## The minimum direct gap of crystals of space group P3m1 and a search for a chosen value

Suppose we want a crystal with a minimum direct gap of 0.32 eV, give or take 0.06 eV, among 10 crystals of space group P3m1. We calculate the minimum direct gap of the candidates one by one with PBEsol, using VASP 6.6.1. Earlier calculations already give the formation energy of each candidate, as listed in the following table.

```
candidate   formation energy (eV/atom)
CaBeSeS                          -1.05
ScGaP2                           -0.61
CaZnHgTe3                        -0.56
NaLiSe2                          -0.82
Al7GaN8                          -1.41
In4AsP3                          -0.19
Al2GaIn3P6                       -0.33
In3AsP2                          -0.19
Be3HgSe2S2                       -0.66
Al4GaInN6                        -1.06
```

To choose among the candidates, we relied on a trend seen in earlier results for crystals of space group P3m1: a higher formation energy mostly goes with a smaller minimum direct gap.

We start with CaBeSeS. Its minimum direct gap is 1.70 eV.

That lies above the target, so we move to CaZnHgTe3, which has a higher formation energy of -0.56 eV/atom. The calculation gives 0.43 eV.

Since we are above the target, we look for a higher formation energy. For Al2GaIn3P6 it is -0.33 eV/atom, and the result is 0.80 eV.

Against the rule of thumb, Al2GaIn3P6 takes us further from the target. The formation energy is clearly not the whole story, but the search goes on. Since we are above the target, we look for a higher formation energy. For In4AsP3 it is -0.19 eV/atom, and the result is 0.27 eV.

We can stop here, since In4AsP3, at 0.27 eV, is close enough to 0.32 eV. The search took four runs.